**Finding the right pressure for a target density in AlCuTe2 (P3m1)**

At which pressure does the density of AlCuTe2 (P3m1) come to 5.836 g/cm³, within 0.020 g/cm³? I tried to answer this with LDA calculations in SIESTA 5.4.2. The settings available to me were limited to 0, 2, 4 and 6 GPa.

My first run, at 0 GPa, gives 5.352 g/cm³. So far the value was too low. It is well established that pressure raises the density, so the next setting to try was 4 GPa, and it gave 5.680 g/cm³. Drawing a straight line through the last two results, I expect the target near 5.9 GPa. I ran the closest available setting, 6 GPa, and got 5.822 g/cm³. That result lies within the tolerance, so three runs were all it took.